At which share of Se replaced by S does the formation energy of TaCu3Se4 (P-43m) come to -0.5593 eV/atom, within 0.0080 eV/atom? This question is answered here with PBEsol calculations in the unnamed code. Only the settings 0, 25, 50, 75 and 100 % were available for the runs.

I started with a run at 0 %, which gives -0.4784 eV/atom. Run one used an end setting and came out too high. That leaves settings on one side only. Next is 25 %, which gives -0.5197 eV/atom.

According to a straight line through the last two points, the target lies at about 49 %. The nearest setting that can be used is 50 %, which gives -0.5590 eV/atom. This meets the target of -0.5593 eV/atom within the tolerance, which brought the search to an end.